This search asks which of 10 films with (110) faces that contain silicon reaches an ionisation energy of 5.569 eV, within 0.100 eV. The ionisation energy is computed for a single candidate at each step, with HSE06@PBE in GPAW 26.7.0. The crystal structures were relaxed beforehand with PBEsol.

For each candidate, the band gap is known from earlier calculations and appears below.

| candidate | crystal structure | film | band gap (eV) |
|---|---|---|---|
| Si(110) | C2/m | 6.5 Å, H-capped | 2.803 |
| Si2N2O(110) | – | 9 Å, N at the surface | 5.158 |
| SiSn(110) | zinc blende | 6.4 Å, H-capped | 2.039 |
| SiGe(110) | zinc blende | 17.6 Å, H-capped | 1.404 |
| Mg2Si3GeN6(110) | – | 10 Å, Ge at the surface | 3.173 |
| Lu2Si2O7(110) | C2/m | 5.3 Å | 5.341 |
| In2Si2O7(110) | C2/m | 10.4 Å | 4.155 |
| Cs2SiF6(110) | Fm-3m | 6.3 Å | 8.520 |
| Si4PN3O2(110) | – | 9 Å, P at the surface | 2.925 |
| Mg2BeSi3N6(110) | – | 10 Å, Be at the surface | 4.194 |

We let earlier results for films with (110) faces that contain silicon guide the choice. In those, the ones with a larger band gap mostly have a higher ionisation energy. We start with SiSn(110), whose ionisation energy comes out as 5.003 eV. With the result below the target, the next choice is Si(110), which has a larger band gap of 2.803 eV. Its result is 5.598 eV. This crystal is the one we were looking for, and the search stops here.